Using Quantum ESPRESSO with PBEsol, the density of states near the Fermi level is calculated for one candidate at a time, to find which of 11 films that contain nickel has a value of 0.603 states/eV per atom, within 0.030 states/eV per atom. For each candidate, the mean nearest-neighbour distance has been calculated before, and the values are given in the table below.

```
candidate      crystal structure                     film  mean nearest-neighbour distance (Å)
TiNiSi2(100)                Pmmn                    3.8 Å                                 2.33
LaZnNi(10-10)              P-62m                   18.5 Å                                 2.68
Al4Ni3Pt(100)               Cmmm                    8.7 Å                                 2.46
FeNi2Ru(001)                   –   9 Å, Ru at the surface                                 2.48
YNiSi3(100)                 Cmmm                    3.9 Å                                 2.40
NiRu(10-10)                 R-3m                    6.0 Å                                 2.47
Al4Ni3(110)                 C2/m                    7.2 Å                                 2.36
NiIrSi2(110)                Pmm2                    8.9 Å                                 2.33
Be2GaNi3(110)                  –  11 Å, Ga at the surface                                 2.24
NiW3(111)             Cu3Au type                    6.7 Å                                 2.67
Fe2CoNi(001)                Cmcm                    8.1 Å                                 2.38
```

Among films that contain nickel, a larger mean nearest-neighbour distance has mostly been found together with a higher density of states near the Fermi level in earlier results, so this helped decide which candidate to try next.

1. The first calculation is for NiIrSi2(110) and gives 0.323 states/eV per atom.
2. Since the result is below the target, a crystal with a larger mean nearest-neighbour distance is chosen next. This is YNiSi3(100), whose mean nearest-neighbour distance is 2.40 Å, and it gives 0.591 states/eV per atom.

The result is within the tolerance, which means this crystal is the answer, found after two runs.